Runs at different values of the share of In replaced by Al were performed with MACE-MPA-0+D3(BJ) in MACE in order to bring the lattice parameter b of GaIn4P5 (R3m) to 4.1184 Å, within 0.0100 Å. Runs are possible at 0, 25, 50, 87.5 and 100 % only, and no other settings were considered.

The search is started at 25 %, which yields 4.0521 Å.

A second run is required because the first value lies below the target and a single point does not indicate the direction. At 50 %, 3.9871 Å is obtained.

The previous step went in the wrong direction, so the next calculation is performed at 0 %, on the other side, and gives 4.1239 Å.

The result therefore agrees with the target of 4.1184 Å within the tolerance, so no further runs were made. In total, three runs were required.